**Finding the biaxial strain in the (0001) plane at which GaInSe2 (R3m) reaches a target volume per atom**

The task is to find the biaxial strain in the (0001) plane at which GaInSe2 (R3m) has a volume per atom of 27.81 Å³, to within 0.05 Å³. Each run uses PBE+D3(BJ) in SIESTA 5.4.2. Runs can only be done at 0, +1, +2 and +3 %. Nothing in between is available.

A first run at +3 % gives a value of 28.51 Å³. We know that stretching a crystal usually gives it more volume. With the value so far too high, the next setting to try is +1 %. It gives 27.84 Å³. That is close enough to the target of 27.81 Å³, so the search stops here after two runs.